**Determination of the biaxial strain in the (0001) plane at which BaZrB2O6 (R-3) attains a specified effective electron mass**

The aim is an effective electron mass of 1.541 mₑ (tolerance 0.030 mₑ) for BaZrB2O6 (R-3), to be reached by adjusting the biaxial strain in the (0001) plane. All runs are carried out with GPAW 26.7.0 at the PBEsol level. No settings other than -1, 0, +1 and +2 % are available for runs.

Starting at 0 %, the calculation yields 1.292 mₑ. Too low a value is obtained, and with one run alone the direction cannot be judged. A second run at −1 % gives 1.556 mₑ. The target of 1.541 mₑ is thus reached within the tolerance, and the search ends here. From interpolation between the runs, about −0.94 % is estimated for exactly 1.541 mₑ.